# Setting the mean nearest-neighbour distance of SiC (zinc blende) with the strain along [001] under uniaxial stress: a worked example

Which strain along [001] under uniaxial stress gives SiC (zinc blende) a mean nearest-neighbour distance of 1.895 Å? We accept any result within 0.001 Å. To find out, we run PBEsol calculations in VASP. Only the following settings can be chosen for a run: -2.4, -1.2, 0, +1.2 and +2.4 %.

First we try 0 %. We obtain 1.888 Å.

The current value is too low. Here the physics helps, since stretching a crystal usually moves its atoms apart. The next setting is therefore +2.4 %. It gives 1.895 Å. This is within the tolerance. So the search stops here.